Which of these 13 crystals that contain cadmium has a minimum direct gap of 1.4 eV, give or take 0.1 eV? One candidate at a time, PBE+U calculations in Quantum ESPRESSO answer that. For the structures themselves, a prior relaxation with PBEsol was used.

Each candidate's mean atomic mass is already available and listed here.

| candidate | structure | mean atomic mass (u) |
|---|---|---|
| CdZnS2 | P3m1 | 60.5 |
| CdTiO3 | R3c | 41.7 |
| MgZnCd2O4 | P3m1 | 47.3 |
| Zn2Cd2SeS3 | P3m1 | 66.3 |
| CdTiO3 | R-3 | 41.7 |
| CdTiO3 | Pnma | 41.7 |
| ZnCdHgS3 | P3m1 | 79.1 |
| Mg4CdSnO6 | P-3m1 | 35.4 |
| CdTiO3 | Imma | 41.7 |
| HfCdO3 | R3c | 67.8 |
| Cd2SeSO8 | Amm2 | 38.7 |
| MgAl4CdO8 | F-43m | 26.6 |
| Mg4ZnCdO6 | P-3m1 | 30.9 |

For crystals that contain cadmium, earlier results suggest that a higher mean atomic mass usually comes with a smaller minimum direct gap, so the choice follows that trend.

First up is Cd2SeSO8, which gives 2.6 eV.

Since the result is above the target, I picked CdZnS2, with a higher mean atomic mass of 60.5 u, and got 1.5 eV.

It falls within the tolerance, so the crystal has been found.